The question was at which biaxial strain in the (11-20) plane the density of CoCuSn2 (P-3m1) comes to 8.553 g/cm³, within 0.008 g/cm³. We answered it with r2SCAN calculations in GPAW. No setting other than -1.5, -1, -0.5 and 0 % is accessible to the calculations.

A first calculation at 0 % yielded 8.493 g/cm³. So far the result is too low. It is known that stretching a crystal usually lowers its density. The search therefore moves to -0.5 %. There the value is 8.530 g/cm³. A linear estimate from the last two runs places the target near -0.81 %. We used the nearest available setting, -1 %, and obtained 8.570 g/cm³. No available setting meets the tolerance. The results for -1 % and -0.5 %, two adjacent settings, lie on either side of 8.553 g/cm³. The better of these is -1 %, giving 8.570 g/cm³. Interpolating linearly between them, the target would be reached at about -0.79 %.

The table that follows reports each run in the order of calculation.

| strain (%) | density (g/cm³) |
|---|---|
| 0 | 8.493 |
| -0.5 | 8.530 |
| -1 | 8.570 |